At which biaxial strain in the (010) plane does V2WMoTe8 (Pmm2) reach a volume per atom of 24.40 Å³, to within 0.05 Å³? This is settled by rev-vdW-DF2 calculations run in VASP. Only -1.5, -0.75, 0, +0.75 and +1.5 % are available as settings for the runs.

At 0 %, the first calculation returns 24.89 Å³. With the value too high and the fact that stretching a crystal usually gives it more volume, -1.5 % is the next setting to run. It yields 24.43 Å³. That is within tolerance, so the search stops here.